Selecting from crystals of space group C2/m by maximum zone-centre phonon frequency without LO shift

We search 12 crystals of space group C2/m for one with a maximum zone-centre phonon frequency without LO shift of 481.21 cm⁻¹ to within 20.00 cm⁻¹, running PET-OMat-S calculations in UPET 0.3.1 one candidate at a time. Earlier calculations give the volume per atom of each candidate, listed below.

```
candidate,volume per atom (Å³)
Si5Pb,23.325
Ti2AlN3,9.311
ZrMo3N4,10.745
MgCo2Sn2S2,17.773
SiGe3,22.886
In2Ag2Au3Bi3,25.163
VW3Si8,13.498
Li2FeCoO4,8.795
Ni2PbAs2H2O10,11.493
Ti2Ta3C5,10.852
RbKLu2S4,25.805
Co5Si3Ge2,11.554
```

In earlier results for crystals of space group C2/m, volume per atom and maximum zone-centre phonon frequency without LO shift mostly move in opposite directions: a larger volume per atom tends to mean a lower maximum zone-centre phonon frequency without LO shift.

For SiGe3, the first candidate, we obtain 436.75 cm⁻¹. Since the result is below the target, we pick a crystal with a smaller volume per atom, namely MgCo2Sn2S2 (17.773 Å³). It gives 462.10 cm⁻¹. This is close enough, so the search ends with this crystal after two runs.